## Which of the crystals of space group Pbca has the wanted lattice parameter a

Which of 10 crystals of space group Pbca has a lattice parameter a of 6.66 Å, within 0.07 Å? The lattice parameter a is calculated for one candidate at a time, with PBEsol in VASP.

The table below gives the mean atomic mass of each candidate, which is already known.

| candidate | mean atomic mass (u) |
|---|---|
| ZnSn | 92 |
| SiO2 | 20 |
| HgSb | 161 |
| CdSb | 117 |
| NiP | 45 |
| VO2 | 28 |
| SnO2 | 50 |
| TiO2 | 27 |
| ZnSb | 94 |
| CdAs | 94 |

Among crystals of space group Pbca, a higher mean atomic mass mostly goes with a larger lattice parameter a. This follows from earlier results and guides the search. We start with NiP, which gives 4.80 Å. Too low. A crystal with a higher mean atomic mass is next. HgSb has 161 u and gives 6.66 Å. This crystal meets the target. The search took two runs.